**Which biaxial strain in the (0001) plane gives Ti2FeNiO6 (R3) the wanted volume per atom**

For Ti2FeNiO6 (R3), the biaxial strain in the (0001) plane giving a volume per atom of 10.499 Å³ within 0.020 Å³ is sought by calculation (PBE, VASP). Only the following settings are open for runs: -2, -1, 0, +1 and +2 %.

Run 1, at 0 %, gives 10.401 Å³. The value is too low. Stretching a crystal usually gives it more volume, so the search moves to +2 %, which gives 10.620 Å³.

A linear estimate gives about +0.9 %. Run at +1 %, nearest possible: 10.512 Å³. That meets the target 10.499 Å³ within tolerance. Search stopped after three runs.

Each of the runs above appears in the following table, earliest first.

| strain (%) | volume per atom (Å³) |
|---|---|
| 0 | 10.401 |
| 2 | 10.620 |
| 1 | 10.512 |